Using VASP with PBEsol, the work function is calculated for candidates from 8 films that contain gallium, one at a time, until one reaches 4.589 eV within 0.030 eV. Earlier calculations give the following values of mean nearest-neighbour distance for the candidates.

```
candidate	crystal structure	film	mean nearest-neighbour distance (Å)
GaFe3(110)	Fm-3m	6.0 Å	2.429
GaAlSb2(11-20)	R3m	6.5 Å	2.655
GaSb(100)	I-4m2	21.8 Å	2.809
GaIn2Te3(100)	C2/m	6.4 Å	2.903
GaIn2(001)	I4/mmm	12.6 Å	3.083
GaAlP2(001)	Pmmn	14.4 Å	2.477
Ga2InSb3(100)	Imm2	6.6 Å	2.678
GaInN2(10-10)	R-3m	4.5 Å	1.976
```

For films that contain gallium, previous results indicate that the work function is mostly smaller where the mean nearest-neighbour distance is larger, and the search makes use of this. The search starts with GaSb(100), which gives 4.287 eV. The result lies below the target. The next choice, GaFe3(110), has a smaller mean nearest-neighbour distance of 2.429 Å and gives 4.797 eV. Drawing a straight line through the two latest results gives a mean nearest-neighbour distance of about 2.584 Å. GaAlSb2(11-20), with 2.655 Å, is the nearest of those remaining and gives 4.821 eV. With GaAlSb2(11-20) the value drifted away from the target instead of approaching it. This indicates that the mean nearest-neighbour distance is not the whole story, and the search continues. Since the result is above the target, Ga2InSb3(100) is chosen next for its larger mean nearest-neighbour distance of 2.678 Å. Its result is 4.599 eV. That matches the target of 4.589 eV to within tolerance, so this crystal is the one sought, found after four runs.